For HgPBr (Cm) we seek the biaxial strain in the (001) plane that brings its volume per atom to 27.811 Å³, allowing a tolerance of 0.070 Å³. The calculations are run with PBE+D3(BJ) in VASP 6.6.1. The settings at which a run can be made are -1.5, -0.75, 0, +0.75 and +1.5 %, and none besides.

The opening run is made at +1.5 %, and it returns 29.240 Å³. It is known that stretching a crystal usually gives it more volume. With the present result too high, that points us towards +0.75 %, and the calculation there gives 28.889 Å³. Drawing a straight line through the two most recent results, we expect the target near -1.55 %. We therefore run at -1.5 %, the closest setting to hand, and obtain 27.849 Å³. The value is now close enough to 27.811 Å³, and no further runs are needed.